## A target volume per atom among crystals of space group R3m

Which of 15 crystals of space group R3m has a volume per atom of 31.7 Å³, within 0.8 Å³? The volume per atom is calculated with PET-OMat-S in UPET for one candidate at a time. Listed below is the mean atomic mass of every candidate, which is known in advance.

| candidate | mean atomic mass (u) |
|---|---|
| CuBS2 | 34.6 |
| Co3Sn2TeSe | 88.7 |
| TaNbCN | 75.0 |
| Li3AgPCl | 32.5 |
| MgHgTeSe | 107.9 |
| CuCSN | 30.4 |
| Ti2AlCo | 45.4 |
| In2Au3Sb5 | 142.9 |
| Ag3Au3Sb2 | 144.8 |
| GaB4N5 | 18.3 |
| MoSiC2 | 37.0 |
| MnCu4Sn | 71.3 |
| AlGa6Sb4As3 | 82.7 |
| MgCdCu2O4 | 41.0 |
| Si3Ge5 | 55.9 |

The choice is guided by earlier results for crystals of space group R3m: in these, a higher mean atomic mass mostly comes with a larger volume per atom. First comes TaNbCN, with a volume per atom of 11.2 Å³. Too low a result calls for a higher mean atomic mass, and In2Au3Sb5, with 142.9 u, gives 32.3 Å³. The crystal thus meets the target within the tolerance, and the search ended.